## A target ionisation energy sought within films that contain selenium

The question addressed here is which of 10 films that contain selenium reaches an ionisation energy of 5.882 eV, with a tolerance of 0.050 eV. It is answered by calculating the ionisation energy with PBE in the unnamed code, candidate by candidate.

The mean nearest-neighbour distance of each candidate is known from earlier calculations and is listed below.

| candidate | crystal structure | film | mean nearest-neighbour distance (Å) |
|---|---|---|---|
| Rb2Se(110) | antifluorite | 23.0 Å | 3.47 |
| PbSe(001) | rock salt | 15.6 Å | 2.98 |
| HfPtSe2S2(110) | Imm2 | 5.3 Å | 2.42 |
| NaLuSeS(100) | I4_1md | 11.2 Å | 2.71 |
| ZnHg2SeS2(11-20) | P3m1 | 4.2 Å | 2.42 |
| HgCdSe2(100) | Pmn2_1 | 11.0 Å | 2.65 |
| SnPbSe2(11-20) | R-3m | 4.3 Å | 2.79 |
| HgSe(110) | zinc blende | 15.5 Å | 2.66 |
| Cd3Hg2SeS4(11-20) | R3m | 4.2 Å | 2.50 |
| Cd5Se2S3(010) | Cm | 4.3 Å | 2.51 |

Earlier results for films that contain selenium show that those with a larger mean nearest-neighbour distance mostly have a lower ionisation energy. This trend guides the choice of the next candidate.

1. The initial calculation, for HgCdSe2(100), returns 5.568 eV.
2. This lies below the target. With its smaller mean nearest-neighbour distance of 2.51 Å, Cd5Se2S3(010) is calculated next and gives 5.908 eV.

With this result inside the tolerance, the crystal sought has been found after two runs.